Among 13 crystals that contain magnesium, one with a formation energy of −0.6140 eV/atom, to within 0.0800 eV/atom, is sought. Each candidate is calculated in turn with PET-MAD-S 1.6+D3(BJ) in UPET. The mean atomic mass is already known for each candidate:

```
candidate      structure  mean atomic mass (u)
Mg6Te5Se           P-3m1                  71.9
MgZnBr4             P2/m                  68.2
Ca3MgCl8            C2/m                  35.7
MgAg2GeTe4          Ama2                 102.9
Ca2Mg4Bi3As           Cm                  87.9
Li2MgHgF6         P4/mmm                  35.3
Mg3ZnSi2Ge2N8         P1                  28.2
MgZnAsI             P3m1                  72.9
MgZnCl4             P2/m                  38.6
MgCd3Te2SeS         Pmm2                  91.0
Mg3Cd5Te8           Amm2                 103.5
MgCdHgTe3           C222                 120.0
MgZnCl4            P-4m2                  38.6
```

The choice among crystals that contain magnesium is guided by earlier results. Within crystals that contain magnesium, a higher mean atomic mass mostly comes with a higher formation energy.

First, MgZnBr4 is calculated: −1.5367 eV/atom.

Since the value is below the target, Mg3Cd5Te8 is chosen for its higher mean atomic mass of 103.5 u. Its result is −0.7432 eV/atom.

The target lies above this value, so MgCdHgTe3, at a higher mean atomic mass of 120.0 u, is calculated next: −0.5989 eV/atom.

This crystal satisfies the target, and no further candidates are needed.